Which of 10 crystals with the wurtzite structure has a minimum optical phonon frequency of 100.64 cm⁻¹, within 4.00 cm⁻¹? The minimum optical phonon frequency is calculated for one candidate at a time, with WC in SIESTA. We start from earlier calculations. They give the following mean nearest-neighbour distance for the candidates.

| candidate | mean nearest-neighbour distance (Å) |
|---|---|
| HgSe | 2.6700 |
| GaSb | 2.6594 |
| ZnO | 1.9752 |
| BP | 1.9679 |
| GaN | 1.9556 |
| CdS | 2.5131 |
| AlSb | 2.6778 |
| AlAs | 2.4708 |
| AlP | 2.3782 |
| SiSn | 2.6063 |

A rule from earlier results applies to crystals with the wurtzite structure. Those with a larger mean nearest-neighbour distance mostly have a lower minimum optical phonon frequency. So the mean nearest-neighbour distance guides the choice.

First up: AlAs, with a minimum optical phonon frequency of 67.75 cm⁻¹. The value is below the target. Next is AlP, with a smaller mean nearest-neighbour distance of 2.3782 Å. It gives 98.35 cm⁻¹. The result matches 100.64 cm⁻¹ within the tolerance. The search among the crystals stops here.